Among 11 crystals that contain gallium, a crystal with a band gap of 2.7 eV, within 0.1 eV, is sought. Each candidate is calculated in turn with PBEsol+D3 using GPAW. Structural relaxation preceded these calculations and was carried out with r2SCAN. For every candidate, the mean atomic mass is known in advance, as listed here.

| candidate | structure | mean atomic mass (u) |
|---|---|---|
| Ga4B2As3N3 | Cm | 47.27 |
| GaAgSeS | I2_12_12_1 | 72.16 |
| GaBAs2 | Cm | 57.59 |
| GaInP2 | P3m1 | 61.62 |
| AlGaBi2 | R3m | 128.67 |
| NaGaF4 | Cmcm | 28.12 |
| GaAlAs2 | R3m | 61.64 |
| Ga6AsN5 | P31m | 46.94 |
| RbGa6Au4 | P-6m2 | 117.43 |
| AlGaIn2BSb5 | C2 | 94.60 |
| Ga2O3 | R-3c | 37.49 |

Among crystals that contain gallium, those with a higher mean atomic mass have mostly had a smaller band gap in earlier results, and the search uses this as a guide.

The search starts with AlGaBi2, which gives 0.0 eV.

This is below the target, so the next candidate has a lower mean atomic mass: GaAgSeS, with a mean atomic mass of 72.16 u. It gives 0.7 eV.

Since the value falls short of the target, a crystal with a lower mean atomic mass is chosen next. This is NaGaF4, at 28.12 u, which gives 4.9 eV.

The linear estimate from the last two results is a mean atomic mass of about 51.19 u. Ga4B2As3N3, with 47.27 u, is the nearest remaining candidate. Its result is 0.0 eV.

From a straight line through the last two results, the target corresponds to a mean atomic mass of about 36.72 u. The nearest candidate left is Ga2O3, with 37.49 u. It gives 2.7 eV.

This lies inside the tolerance, which identifies this crystal as the one sought.